Using PBE in the unnamed code, we look for the pressure that brings the minimum direct gap of Mg3Zn2O5 (R-3m) to 2.39 eV, with a tolerance of 0.01 eV. The available settings are limited to 0, 2, 4 and 8 GPa.

Our first try is at 0 GPa, which gives 2.26 eV.

The first run already used a setting at one end of the range, and its result came out too low. That leaves only the settings on one side, so the next run uses 4 GPa, which gives 2.39 eV. The result is close enough to the target, so we are done after two runs.